At which biaxial strain in the (001) plane does the volume per atom of SrS (rock salt) come to 26.91 Å³, within 0.07 Å³? We answer this with r2SCAN calculations in VASP. Runs are available at -1.5, -0.75, 0, +0.75 and +1.5 % and at no other setting.

Our first run uses 0 % and returns 27.64 Å³. The value so far is too high. Since stretching a crystal usually gives it more volume, the search moves to −1.5 %, which gives 26.95 Å³. The value is close enough to the target, so the search concludes after two runs.